Search for the share of Zn replaced by Mg that gives Zn4SeS3 (Pmm2) a target band gap

For Zn4SeS3 (Pmm2), the share of Zn replaced by Mg is varied until the band gap equals 3.055 eV within 0.040 eV. All runs use HSE06 in VASP. Prior to these calculations, all structures had been relaxed with r2SCAN. Runs can be performed at the following settings only: 0, 25, 50 and 75 %.

At 25 %, the first result is 3.177 eV. The value is too high, and the direction to go is not yet clear. A second run at 0 % gives 2.978 eV. No setting meets the target. The results for the neighbouring settings 0 % and 25 % bracket 3.055 eV, yet both fall outside the tolerance. 0 % comes closest, at 2.978 eV. A straight line between the two results reaches the target near 10 %.